Goal: a volume per atom of 14.22 Å³ for ThO2 (fluorite), within 0.04 Å³, by choice of biaxial strain in the (001) plane. The runs are done with r2SCAN in the unnamed code. The choice of settings is limited to -2, -1, 0, +1 and +2 %.

A first run at +2 % returns 15.06 Å³. The value so far is too high. Since stretching a crystal usually gives it more volume, the next run uses 0 %. It gives 14.65 Å³. The last two runs define a line that meets the target near -2.1 %. Running at -2 %, the nearest setting, gives 14.25 Å³. This falls within the tolerance. The search is complete after three runs.